Calculations with PBEsol in VASP 6.6.1 determine the biaxial strain in the (001) plane that brings the volume per atom of In3SbAsP (Pm) to 30.1 Å³ within 0.1 Å³. Calculations can be run at -2, -1, 0, +1 and +2 % and at no other settings.

At -2 %: 28.4 Å³.

-1 % comes next, because the value is too low and stretching a crystal usually gives it more volume. It yields 28.8 Å³.

A straight line through the last two results points to about +2.2 %. The nearest setting, +2 %, gives 30.1 Å³.

The search is complete after three runs, as this result lies within tolerance.